The task is to find which of 12 crystals with the fluorite structure has a Young's modulus of 57.60 GPa, within 6.00 GPa. We calculate the Young's modulus one candidate at a time with PBE in Quantum ESPRESSO.

For each candidate, the volume per atom is known from earlier calculations and appears in the following table.

| candidate | volume per atom (Å³) |
|---|---|
| PbF2 | 18.0 |
| AuBi2 | 29.5 |
| SrCl2 | 29.1 |
| BaF2 | 20.6 |
| CoSi2 | 12.8 |
| BaCl2 | 33.7 |
| CaF2 | 13.9 |
| LiGa2 | 17.9 |
| LaH2 | 15.1 |
| HfO2 | 10.9 |
| BaBr2 | 39.2 |
| PbCl2 | 29.3 |

Earlier results for crystals with the fluorite structure show that a larger volume per atom mostly goes with a lower Young's modulus. This guides the choice of the next candidate. Starting with CoSi2, we obtain 177.12 GPa. Above target. Next comes SrCl2, with a larger volume per atom (29.1 Å³), and the result is 35.09 GPa. To raise the value, we pick a crystal with a smaller volume per atom, BaF2 at 20.6 Å³. It gives 62.18 GPa. The result lies within the tolerance, so this is the crystal we look for, found after three runs.